### Selecting a crystal by minimum optical phonon frequency among crystals that contain chlorine

Which of 8 crystals that contain chlorine has a minimum optical phonon frequency of 39.23 cm⁻¹, within 5.00 cm⁻¹? The minimum optical phonon frequency is calculated with r2SCAN+D3(BJ)-ATM in the unnamed code, one candidate at a time.

Below, the known mean atomic mass is given for each candidate.

\begin{tabular}{lr}
\hline
candidate & mean atomic mass (u) \\
\hline
SbI3Cl8 (P-1) & 65.5 \\
SrCl2 (fluorite) & 52.8 \\
ZnCl2 (R-3m) & 45.4 \\
CdCl2 (R-3m) & 61.1 \\
Au2BrCl (I4\_1md) & 127.3 \\
CaCl2 (R-3m) & 37.0 \\
AlCl3 (C2/m) & 33.3 \\
MgCl2 (R-3m) & 31.7 \\
\hline
\end{tabular}

Among crystals that contain chlorine, a higher mean atomic mass has mostly gone with a lower minimum optical phonon frequency in earlier results. The search uses this as a guide. Starting with MgCl2, the minimum optical phonon frequency comes out as 161.08 cm⁻¹. Too high. Next comes Au2BrCl, whose mean atomic mass is higher at 127.3 u, and it gives 27.59 cm⁻¹. Too low. Next comes SbI3Cl8, whose mean atomic mass is lower at 65.5 u, and it gives 40.41 cm⁻¹. Here the result falls within the tolerance, identifying this crystal as the one looked for.